This section searches 8 crystals of three elements for one whose elastic constant C44 equals 42 GPa, allowing a deviation of 3 GPa. Each candidate is calculated separately in MACE 0.3.16 with MACE-MPA-0. The following table lists the mean nearest-neighbour distance of the candidates, taken from earlier calculations.

```
candidate,mean nearest-neighbour distance (Å)
Na4MgAu (I422),3.10
Al2Co2Cu (P3m1),2.40
KNaAu2 (P4/mmm),3.13
LuPdGe (P6_3mc),2.69
AgAu2Sn (P-6m2),2.82
Mn6AuIr (P-6m2),2.57
Co2NiCu (I4/mmm),2.48
Nb4Cu3Ir (P4/mmm),2.78
```

For crystals of three elements, previous results suggest that the mean nearest-neighbour distance and the elastic constant C44 tend to move in opposite directions: those with a larger mean nearest-neighbour distance mostly have a lower elastic constant C44. This serves as a guide in the present search.

The calculation for Co2NiCu, taken first, gives 128 GPa. To lower the result, a candidate with a larger mean nearest-neighbour distance is selected, namely Na4MgAu (3.10 Å). It yields 7 GPa. The result is below the target, which points to a crystal with a smaller mean nearest-neighbour distance. For AgAu2Sn, with a mean nearest-neighbour distance of 2.82 Å, the value obtained is 20 GPa. To raise the result, a candidate with a smaller mean nearest-neighbour distance is selected, namely LuPdGe (2.69 Å). It yields 44 GPa. The result matches the target of 42 GPa within the tolerance, so this crystal is identified as the one sought.